**Selecting from crystals that contain tin by mean nearest-neighbour distance**

Among 15 crystals that contain tin, we look for one whose mean nearest-neighbour distance equals 1.8984 Å to within 0.0400 Å. The mean nearest-neighbour distance is calculated with MACE-MPA-0 in MACE, one candidate after another. As a guide, the following table gives the known mean atomic mass of each candidate.

```
candidate    structure  mean atomic mass (u)
Ir5Sn7            I4mm                 149.3
Si3GeSn2C4         R3m                  44.2
BaSrSn2S6         Imm2                  65.5
LiPdSn2        Heusler                  87.7
Ca2SnO4           Pbam                  37.6
ZnSnSb2          I-42d                 106.9
CuAgSn8           C222                 112.1
HfSiSn2O8          P-1                  47.7
CaGeSnPb5O2       Amm2                 129.9
SiGe2SnO8         C2/m                  35.0
Ca4SnAs           I4mm                  59.0
Sn5C              P3m1                 100.9
Cu2SnTe3            Cc                 104.8
MgSnO2           P-6m2                  43.8
ZrHfSn2O8           P2                  52.9
```

For crystals that contain tin, earlier results suggest that the mean atomic mass and the mean nearest-neighbour distance tend to rise together: a higher mean atomic mass mostly comes with a larger mean nearest-neighbour distance. This helps us choose among the candidates.

The first candidate is CuAgSn8, and the calculation gives a mean nearest-neighbour distance of 2.8145 Å. As the last result is too high, we pick Ca2SnO4, whose mean atomic mass of 37.6 u is lower, and find 2.1826 Å. Since the result is too high, SiGe2SnO8 comes next. Its mean atomic mass of 35.0 u is lower. The calculation gives 1.8587 Å. Since this is within the tolerance of the target, this crystal is the one we were looking for.